# Searching crystals that contain chlorine for a target minimum direct gap

One candidate at a time, PW91 calculations in Quantum ESPRESSO 7.5 give the minimum direct gap of 8 crystals that contain chlorine, with the aim of reaching 3.230 eV within 0.090 eV. Structural relaxation had been done earlier, with PBE.

Each candidate's mean atomic mass is known beforehand and is shown in the following table.

```
candidate,mean atomic mass (u)
ZnCl2 (rutile),45
PbCl2 (rutile),93
Cs2CdCl4 (I4/mmm),74
SrCl2 (rutile),53
SrMgCl4 (Cmc2_1),42
MgCl2 (rutile),32
CaCl2 (rutile),37
Cs2GaAgCl6 (P-3m1),66
```

Since earlier results for crystals that contain chlorine show that those with a higher mean atomic mass mostly have a smaller minimum direct gap, the mean atomic mass of each candidate offered a guide to where its minimum direct gap would lie. For the first candidate, MgCl2, the calculated minimum direct gap is 4.516 eV. With the value too high, a candidate with a higher mean atomic mass follows. SrCl2, whose mean atomic mass is 53 u, gives 5.280 eV. With SrCl2, the result moved in the wrong direction, so the mean atomic mass does not fully determine the outcome. The search continues from here. With the value too high, a candidate with a higher mean atomic mass follows. PbCl2, whose mean atomic mass is 93 u, gives 3.223 eV. The crystal therefore meets the condition, and no further candidates need to be checked.